# A worked search: ionisation energy across films that contain titanium

Which crystal should we pick? The candidates are 11 films that contain titanium. The goal is an ionisation energy of 5.4 eV, within 0.1 eV. We compute the ionisation energy of each candidate separately, with PBE in the unnamed plane-wave code. From earlier calculations, we have the following values of mean nearest-neighbour distance.

```
candidate        crystal structure                    film  mean nearest-neighbour distance (Å)
TiTaO4(110)                 I4_1md                   9.5 Å                                 1.94
ZrTi3O8(100)                  Cmmm                   9.9 Å                                 1.91
Mg2TiGeO6(0001)                  –  9 Å, Ge at the surface                                 1.84
Mg2TiSnO6(0001)                  –  9 Å, Sn at the surface                                 1.91
Li2TiCoO4(010)                C2/m                   5.9 Å                                 1.90
TiO2(001)                   P2_1/c                   5.0 Å                                 1.81
LiLaTiO4(100)               P4/nmm                   5.6 Å                                 2.00
Mg2TiSiO6(0001)                  –  9 Å, Si at the surface                                 1.80
Ti2SeS(100)                   Imm2                   6.7 Å                                 2.47
HfTiO4(100)                   C2/m                  10.3 Å                                 1.95
TiAlO3(11-20)                  R-3                   9.9 Å                                 1.87
```

We can use a trend seen in films that contain titanium. Those with a larger mean nearest-neighbour distance mostly have a lower ionisation energy. We begin with ZrTi3O8(100). Its calculated ionisation energy is 7.3 eV. Too high, so the next pick has a larger mean nearest-neighbour distance. That is LiLaTiO4(100), at 2.00 Å, and it comes out at 4.6 eV. Fit a straight line to the last two points. The target falls at a mean nearest-neighbour distance of roughly 1.97 Å. We pick HfTiO4(100) (1.95 Å), the nearest one left. We get 6.0 eV. The search is over, and it found no match. Keep in mind what the rule told us. The wanted mean nearest-neighbour distance lies between 1.95 Å and 2.00 Å. Every untried candidate falls outside this range. For reference, HfTiO4(100) gave the closest result, 6.0 eV.